Matching a Drude plasma energy within crystals of space group R3m that contain nitrogen

Among 11 crystals of space group R3m that contain nitrogen, one with a Drude plasma energy of 2.85 eV (tolerance 0.10 eV) is wanted. Candidates are calculated singly with r2SCAN in the unnamed code.

Previous calculations provide the volume per atom of every candidate, as listed below.

| candidate | volume per atom (Å³) |
|---|---|
| ZrNbCN | 11.739 |
| Ti2InN | 14.311 |
| Ti2CN | 12.470 |
| WMoN | 12.007 |
| TiWN | 12.066 |
| RuWN | 11.619 |
| VWN | 11.254 |
| HfTaCN | 11.431 |
| AlInSbN | 21.592 |
| VWCN | 9.767 |
| ZrTiCN | 11.209 |

Earlier results for crystals of space group R3m that contain nitrogen show that those with a larger volume per atom mostly have a lower Drude plasma energy. This guides the choice of the next candidate.

Starting with ZrNbCN, we obtain a Drude plasma energy of 6.30 eV. That is too high, so a crystal with a larger volume per atom comes next: Ti2InN, with a volume per atom of 14.311 Å³. It gives 3.38 eV. Too high. The next candidate, AlInSbN, has a larger volume per atom of 21.592 Å³ and gives 2.85 eV. The search therefore ends here, with this crystal as the one sought.